### Density across crystals that contain oxygen: search for a target value

This search goes through 13 crystals that contain oxygen, calculating the density of each in turn with PBE in the unnamed plane-wave code, until one reaches 6.23 g/cm³ within 0.20 g/cm³.

Already known for every candidate is its mean atomic mass, given here.

<table>
<tr><th>candidate</th><th>structure</th><th>mean atomic mass (u)</th></tr>
<tr><td>HfGeO3</td><td>cubic perovskite</td><td>59.82</td></tr>
<tr><td>NbWO4</td><td>Cmmm</td><td>56.79</td></tr>
<tr><td>MgZn4CdO6</td><td>P3m1</td><td>41.19</td></tr>
<tr><td>HfTi2MoO8</td><td>Cmm2</td><td>41.51</td></tr>
<tr><td>BaRuO3</td><td>cubic perovskite</td><td>57.28</td></tr>
<tr><td>TiZnO3</td><td>C2/m</td><td>32.25</td></tr>
<tr><td>TiVW2O8</td><td>Immm</td><td>49.54</td></tr>
<tr><td>KNbO3</td><td>Amm2</td><td>36.00</td></tr>
<tr><td>Sn3Se2O4</td><td>C2</td><td>64.23</td></tr>
<tr><td>Ba2LaSbO6</td><td>Fm-3m</td><td>63.13</td></tr>
<tr><td>SrIr2PbO6</td><td>Pmn2_1</td><td>77.53</td></tr>
<tr><td>LiMnAsO4</td><td>Pnma</td><td>28.69</td></tr>
<tr><td>Sm2Hf2O7</td><td>Fd-3m</td><td>69.97</td></tr>
</table>

The choice is guided by earlier results for crystals that contain oxygen: where the mean atomic mass is higher, the density is mostly higher too.

With HfGeO3 as the starting point, the result is 7.16 g/cm³. That is too high, so a crystal with a lower mean atomic mass is next: TiVW2O8, whose mean atomic mass is 49.54 u. It gives 7.52 g/cm³. The result for TiVW2O8 moved away from the target, against the rule of thumb, so mean atomic mass is not all that counts. The search goes on. With the value too high, MgZn4CdO6 is tried next for its lower mean atomic mass of 41.19 u. Result: 5.26 g/cm³. Drawing a straight line through the last two points suggests a mean atomic mass of roughly 44.77 u, so HfTi2MoO8 (41.51 u) is next. It gives 6.03 g/cm³. That matches the target of 6.23 g/cm³, so this is the crystal the search was looking for. Total: four runs.